# Which of the crystals that contain yttrium has the effective hole mass we want?

The task is to find, among 11 crystals that contain yttrium, a crystal whose effective hole mass is 1.751 mₑ within 0.050 mₑ. I run PBE in CP2K for one candidate after another. Before these calculations, I relaxed the crystal structures with a different method, PBEsol.

Before starting, I list the minimum direct gap of the candidates, which earlier calculations have already provided.

```
candidate	structure	minimum direct gap (eV)
YSc3B2N6	Cm	2.3
LaYAl2O6	Fm-3m	3.1
RbYCdAs2	Cmc2_1	0.9
YAl3Ga2N6	Cm	2.7
Y2ScInN4	R-3m	1.5
Y6ScGaN8	P2/m	0.3
Y2HfTiO7	Cm	4.4
YScAlN3	Imm2	1.1
Y6AlGaN8	P3m1	1.2
Y2Si2O7	P2_1/m	5.6
Y2ScInN4	Cm	1.4
```

Earlier results for crystals that contain yttrium show that those with a larger minimum direct gap mostly have a larger effective hole mass. I use this to choose the next candidate. My first calculation is for RbYCdAs2, which gives 0.432 mₑ. Since the value is too low, I move to LaYAl2O6, whose minimum direct gap is larger at 3.1 eV. The result is 0.783 mₑ. This is too low, so I take a crystal with a larger minimum direct gap next: Y2HfTiO7, whose minimum direct gap is 4.4 eV. It gives 1.548 mₑ. The result is below the target. I therefore choose Y2Si2O7, with a larger minimum direct gap of 5.6 eV, and get 4.258 mₑ. After four runs, I have not found the crystal I am looking for. The results so far and the rule that guided the search put its minimum direct gap between 4.4 eV and 5.6 eV, but none of the candidates I have not yet tried falls in that range. The closest result was for Y2HfTiO7, at 1.548 mₑ.